Which of 12 crystals that contain oxygen has a volume per atom of 11.1 Å³, within 0.2 Å³? We calculate the volume per atom one candidate at a time with PET-OMat-S in UPET 0.3.1. The known mean atomic mass of every candidate appears in the following table.

| candidate | mean atomic mass (u) |
|---|---|
| Ti2O3 (Pnma) | 28.75 |
| Ba2LuNbO6 (Fm-3m) | 63.85 |
| ZrHfTaNbO8 (Cmm2) | 55.96 |
| Ni3P2O8 (P2_1/c) | 28.16 |
| Sr2PdTeO6 (I4/m) | 50.53 |
| HfNbV2O8 (P2) | 41.77 |
| K2NbSbO6 (Pmm2) | 38.89 |
| LaHfTaO6 (P312) | 66.04 |
| MgCr4CoO8 (F-43m) | 29.94 |
| BaPbO3 (P6_3/mmc) | 78.51 |
| Sr2MgMoO6 (I4/m) | 39.15 |
| BaTi2PbO6 (P4/mmm) | 53.63 |

Earlier results for crystals that contain oxygen show that those with a higher mean atomic mass mostly have a larger volume per atom. We use this to guide the choice.

For K2NbSbO6, the first candidate, we get 13.3 Å³. This is too high, so we move to a crystal with a lower mean atomic mass: Ni3P2O8, with 28.16 u. It gives 11.0 Å³. This is the crystal we look for, and no further candidates are needed.